The band gap of GaInP2 (P-4m2) as a function of biaxial strain in the (001) plane

At what biaxial strain in the (001) plane is the band gap of GaInP2 (P-4m2) equal to 0.889 eV, within 0.006 eV? We settle this with LDA calculations in GPAW 26.7.0. Calculations can be done at 0, +0.8, +1.6 and +2.4 % and at no other settings.

A first run at +2.4 % comes out at 0.797 eV.

We started at the edge of the range and landed too low. From here the search can only go one way, so we try +0.8 %. This gives 0.893 eV.

That meets the target, so we stop after two runs.

An interpolation between the runs puts the exact 0.889 eV at about +0.867 %.